The aim was to find which of 16 crystals of space group Pmmm that contain platinum had a density of 14.1 g/cm³, within 0.2 g/cm³. The density was calculated with MACE-MPA-0 in MACE 0.3.16, one candidate at a time. The candidates and their known values of mean atomic mass were as follows.

| candidate | mean atomic mass (u) |
|---|---|
| MnCoPt2 | 126.0 |
| PtRhO4 | 60.3 |
| MnFeCo5Pt | 75.1 |
| AlAuPt10P2 | 159.8 |
| Fe3Ni5Pt3Ir | 103.2 |
| Hf2GaPt | 155.4 |
| Zn4Ni2PdPt | 85.1 |
| Fe3Ni5PdPt3 | 96.1 |
| Co2Ni3Pt3 | 109.9 |
| Hf4AlGaPt2 | 150.1 |
| Fe2PdPt | 103.3 |
| Al2NiPt | 76.9 |
| Fe3Ni8Pt | 69.3 |
| MnFe3Pd2Pt2 | 103.2 |
| CoNiPdPt | 104.8 |
| Fe3Ni5Pt4 | 103.4 |

Earlier results for crystals of space group Pmmm that contain platinum had shown that those with a higher mean atomic mass mostly had a higher density. This guided the choice of candidates. The first candidate, CoNiPdPt, gave a density of 12.9 g/cm³. Since the value was below the target, the search moved to a higher mean atomic mass with MnCoPt2, at 126.0 u, which gave 14.8 g/cm³. Following a straight line through the two latest results, the target lay at a mean atomic mass of about 118.2 u. Co2Ni3Pt3, at 109.9 u, was the nearest of those left and gave 14.1 g/cm³. This crystal met the tolerance, and the search stopped after three runs.